We used VASP with LDA to work out which pressure gave Bi2SbS3 (P-3m1) a change in volume per atom of -2.892 %, allowing 0.100 % either way. Only the settings 0.5, 1, 1.5 and 2 GPa are admissible for the calculations.

Our first try was at 1.5 GPa, which came out at -2.231 %.

That was too high, and from one run we could not tell which way to move, so we ran a second one at 2 GPa. It gave -2.920 %. This was close enough to -2.892 %, so no further runs were needed.